For PtRh (R-3m), the biaxial strain in the (10-10) plane was sought at which the calculated density of states near the Fermi level equals 1.609 states/eV per atom within 0.010 states/eV per atom. All runs used LDA (VWN) in FLEUR. Structural relaxation had been carried out separately with PBEsol, prior to the calculations reported here. Only the settings -4.5, -3, -1.5 and 0 % were accessible in the calculations.

Starting at -3 %, the calculation yields 1.534 states/eV per atom. To see which way to move from a value that is too low, the setting is changed to -1.5 %, where the result is 1.611 states/eV per atom. That is close enough to 1.609 states/eV per atom, and the search concludes after two runs.